Goal: find, among 11 crystals of space group Pm, one with a band gap of 1.4 eV (±0.2 eV). Each candidate is calculated in turn with PBEsol+D3(BJ) in GPAW 26.7.0. All structures had been relaxed with PBE before these runs. The table gives the mean atomic mass, known beforehand for all candidates.

```
candidate,mean atomic mass (u)
Mg3Zn5Se7S,61.54
Hg4TeSe2S,140.00
Cd4TeSeS2,90.04
GaIn3Sb4,112.65
Al7GaN8,23.17
InCuAgSn,101.24
AlGaIn2Sb2As2,89.96
MgZn2CdS4,49.46
Cs2AsPH4O8,31.48
Li8H6BrClO6,12.41
AlGa2BSb4,83.03
```

For crystals of space group Pm, previous calculations show mean atomic mass and band gap mostly moving in opposite directions: a higher mean atomic mass, a smaller band gap. The choice follows from that.

Starting with Hg4TeSe2S: 0.0 eV. Too low. A lower mean atomic mass should help, so the next candidate is GaIn3Sb4, with a mean atomic mass of 112.65 u. It gives 0.0 eV. Fell short. Next, AlGa2BSb4, whose mean atomic mass is lower at 83.03 u, gives 0.0 eV. As the value fell short of the target, MgZn2CdS4, whose mean atomic mass is lower at 49.46 u, was calculated next and gave 1.8 eV. By a linear estimate the target needs a mean atomic mass of about 56.92 u. I ran Mg3Zn5Se7S (61.54 u), the nearest remaining, and got 1.5 eV. That is the one, so no further candidates need to be checked.